## Choice of biaxial strain in the (0001) plane for a target minimum direct gap in PtSnS4 (P3m1)

We look for the biaxial strain in the (0001) plane at which PtSnS4 (P3m1) has a minimum direct gap of 2.32 eV, within 0.01 eV. The runs use G0W0@PBEsol in VASP 6.6.1. The crystal structures had been relaxed with rev-vdW-DF2 beforehand. Runs can be carried out at -3, -2, -1 and 0 % and at no other setting.

Starting at 0 % gives 2.08 eV.

The first run, made at the end of the available range, gave too low a value. This leaves the settings on one side only. Of these, −1 % is next, and it yields 2.15 eV.

A straight line through the last two runs reaches the target at about −3.4 %. The nearest available setting is −3 %, which gives 2.32 eV.

This meets the target 2.32 eV within the tolerance. The search ends, having taken three runs.